To find which of 10 crystals of space group Fm-3m has a longitudinal speed of sound of 2.5 km/s within 0.1 km/s, we run r2SCAN calculations in the unnamed plane-wave code, one candidate at a time.

We already know the mean atomic mass of each candidate, collected in the table below.

```
candidate   mean atomic mass (u)
Ca2MgTeO6                   32.8
MnFePd6                     93.7
CaMnF6                      26.1
Ba2AlOsO6                   58.8
Cs2InSbBr6                  98.2
Sr2LiReO6                   46.4
SrCaTi2O6                   31.9
Ba2AlOsSe6                  96.6
Zn6SnO8                     42.6
Ba2AlOsS6                   68.4
```

For crystals of space group Fm-3m, a higher mean atomic mass has mostly gone along with a lower longitudinal speed of sound in earlier results. That trend guides which candidate to try. The search opens with SrCaTi2O6, and its longitudinal speed of sound is 8.8 km/s. Too high, so a higher mean atomic mass is called for. The next choice is Cs2InSbBr6, at 98.2 u, and it yields 2.6 km/s. So this crystal is the one sought, found in two runs.